# Selecting among crystals that contain magnesium by maximum zone-centre phonon frequency without LO shift

The question to be answered is which of 11 crystals that contain magnesium has a maximum zone-centre phonon frequency without LO shift of 258 cm⁻¹, within 10 cm⁻¹. The maximum zone-centre phonon frequency without LO shift is calculated for one candidate at a time with PET-OMat-S in UPET. For all candidates, the mean atomic mass is known in advance. The values are as follows.

```
candidate  structure  mean atomic mass (u)
MgCuO2          R-3m                  30.0
MgHg2Te3        Imm2                 134.7
MgHgSe2         P3m1                  95.7
Y2MgTiS6       P-6m2                  44.2
Mg2SnSe2S       I4mm                  59.6
Mg3CdO4        P-4m2                  31.2
Mg2ScVO6          Cc                  24.1
Mg2SbBr         R-3m                  62.6
Mg3ZnSe4       P-43m                  56.8
MgCoO2        Pmc2_1                  28.8
MgCu4SeS4        R3m                  48.6
```

Among crystals that contain magnesium, a higher mean atomic mass has mostly been found to go with a lower maximum zone-centre phonon frequency without LO shift. The choice of candidates is guided accordingly.

For Mg3ZnSe4, taken first, the maximum zone-centre phonon frequency without LO shift comes out as 298 cm⁻¹.

Since the result exceeds the target, the next candidate should have a higher mean atomic mass. Mg2SbBr is chosen (62.6 u), and 231 cm⁻¹ is obtained.

A value below the target calls for a crystal with a lower mean atomic mass. The choice falls on Mg2SnSe2S (59.6 u), which yields 256 cm⁻¹.

The search is concluded here, as this crystal gives the required value.